The question here is which of 11 crystals of space group P3m1 has a minimum direct gap of 1.66 eV, within 0.07 eV. I calculated the minimum direct gap for one candidate at a time with LDA in CP2K. All structures had first been relaxed using PBEsol. The search draws on the known mean atomic mass of each candidate, given in this table.

| candidate | mean atomic mass (u) |
|---|---|
| MgSnO2 | 43.75 |
| InAlSb2 | 96.33 |
| YScGaN3 | 40.93 |
| AlGa2BP4 | 37.64 |
| Ga3AlN4 | 36.52 |
| YGa4BN6 | 38.55 |
| Y2GaN3 | 48.26 |
| Y2GaBN4 | 39.30 |
| ScAl3Ga2N6 | 29.12 |
| Al4GaInN6 | 31.38 |
| ScAlGaN3 | 30.61 |

The choice was guided by earlier results for crystals of space group P3m1, in which a higher mean atomic mass mostly came with a smaller minimum direct gap.

1. A first calculation for YGa4BN6 gave 1.80 eV.
2. To bring the value down, I chose YScGaN3, whose mean atomic mass is higher at 40.93 u. Its result was 1.70 eV.

This crystal is the one that was sought, and the search ended after two runs.